I want to know at which thickness of a film with (110) faces the surface energy of CoSi2 (fluorite) comes to 1.651 J/m², within 0.006 J/m². To find out, I run PBE calculations in GPAW 26.7.0 with local orbitals. The settings at which I am able to carry out runs are 3.8, 5.7, 7.6 and 9.5 Å.

At 5.7 Å the calculation gives 1.735 J/m². The value so far is too high, but I do not yet know which way to go. A second run at 9.5 Å gives 1.767 J/m². The value moved away from the target. Going the other way, to 3.8 Å, I get 1.651 J/m². With this I have reached 1.651 J/m² within the tolerance, after three runs in all.